LuNi2B2C (I4/mmm): which biaxial strain in the (110) plane gives a mean nearest-neighbour distance of 1.8501 Å, to within 0.0009 Å? Calculations with PET-OMat-S in UPET should answer this. We are restricted to -1, -0.5, 0, +0.5 and +1 %. Any other setting cannot be run.

Run 1, at 0 %, gives 1.8442 Å. As the value is too low and stretching a crystal usually moves its atoms apart, the search moves to +0.5 %. This gives 1.8469 Å.

The last two runs, joined by a straight line, meet the target at roughly +1.09 %. Using +1 %, the nearest available, gives 1.8500 Å. That meets the target of 1.8501 Å within tolerance. No further runs needed.